The question is which of 14 crystals of two elements has a Debye temperature of 229.16 K, within 20.00 K. We calculate the Debye temperature one candidate at a time, with MACE-MPA-0 in MACE. For each candidate the mean nearest-neighbour distance is known from earlier calculations, and the values are as follows.

| candidate | structure | mean nearest-neighbour distance (Å) |
|---|---|---|
| Ni3Pt5 | Cmm2 | 2.6299 |
| W2P3 | P-6m2 | 2.3445 |
| AlAg3 | Cu3Au type | 2.8969 |
| IrSi | P2_13 | 2.4767 |
| FePd3 | I4/mmm | 2.7481 |
| HgO | wurtzite | 2.2881 |
| Si11Ge | Cm | 2.3703 |
| AlSb | Pa-3 | 2.6801 |
| CaO | rock salt | 2.4162 |
| Ge2O3 | P2_1/c | 1.9225 |
| CuIr | P3m1 | 2.6013 |
| SiGe9 | R3m | 2.4541 |
| Ta2Ga | P6_3/mmc | 2.6969 |
| Sc2O3 | R-3c | 2.0774 |

For crystals of two elements, earlier results suggest that where the mean nearest-neighbour distance is larger, the Debye temperature is mostly lower. That points us toward the next candidate.

Our first choice is Sc2O3. The result is 676.42 K. We are above the target, so we move to a larger mean nearest-neighbour distance and take FePd3 (2.7481 Å). The result is 340.03 K. The result exceeds the target. Next comes AlAg3, with a larger mean nearest-neighbour distance of 2.8969 Å, and it gives 226.65 K. This crystal satisfies the requirement, and we can stop after three runs.